# Matching a required density within crystals of space group P3m1 that contain sulfur

This memo records a search among 11 crystals of space group P3m1 that contain sulfur for a density of 6.7 g/cm³ within 0.2 g/cm³, calculating one candidate at a time with r2SCAN+rVV10 in VASP. The table below gives the mean atomic mass of every candidate, which is known beforehand.

| candidate | mean atomic mass (u) |
|---|---|
| Li4SeS3 | 25.36 |
| Pt2TeSe2S | 117.96 |
| Li4Se3S | 37.09 |
| PtSeS | 102.04 |
| WMoSeS3 | 75.82 |
| Ga4TeSe2S | 74.56 |
| Ge2BiSbS5 | 70.70 |
| HgPbS2 | 117.98 |
| W2SeS3 | 90.47 |
| In4TeSe2S | 97.11 |
| Al4TeSe2S | 53.19 |

The choice of candidate follows a trend seen in earlier results for crystals of space group P3m1 that contain sulfur. There, a higher mean atomic mass mostly comes with a higher density.

Starting with PtSeS, the calculated density is 8.5 g/cm³.

The last value is too high. Moving to a lower mean atomic mass, the next candidate is WMoSeS3, with 75.82 u. It gives 6.7 g/cm³.

This crystal meets the target of 6.7 g/cm³ within tolerance. The search ends after two runs.